Finding the share of F replaced by Cl at which LiF (rock salt) reaches a given density

The task is to determine at which share of F replaced by Cl the density of LiF (rock salt) comes to 2.57 g/cm³ within 0.03 g/cm³. Each run is a PBE calculation in Quantum ESPRESSO. Runs are available only at 0, 25, 50, 75 and 100 %, and no intermediate settings may be used.

At 100 %, the starting point, the result is 2.06 g/cm³. The value from the first run, made at an extreme setting, is too low. Because no setting lies further out on that side, the search must turn toward the others, and the next run, with 50 %, gives 2.14 g/cm³.

Since the last step helped but fell short, we go on to 25 %, which gives 2.27 g/cm³. That moved towards the target without reaching it, so the next run goes on to 0 % and yields 2.57 g/cm³. This is within the tolerance of the target, so the search ends here.

All of the runs described above appear in the following table, kept in their original order.

| share replaced (%) | density (g/cm³) |
|---|---|
| 100 | 2.06 |
| 50 | 2.14 |
| 25 | 2.27 |
| 0 | 2.57 |